The goal here is to find the strain along [0001] under uniaxial stress at which MoN (P6_3mc) has a density of 9.271 g/cm³, within 0.010 g/cm³. We answer this with PBEsol, using SIESTA. The runs can only be made at the following settings: -3, -1.5, 0, +1.5 and +3 %.

The search begins with a run at 0 %, which gives 9.216 g/cm³. To correct a value that is too low, we use the fact that stretching a crystal usually lowers its density. This leads to −3 %, and the run gives 9.304 g/cm³.

The last two runs define a straight line, which crosses the target at about −1.9 %. At −1.5 %, the nearest available setting, the result is 9.266 g/cm³. Since this is close enough to 9.271 g/cm³, the search is complete.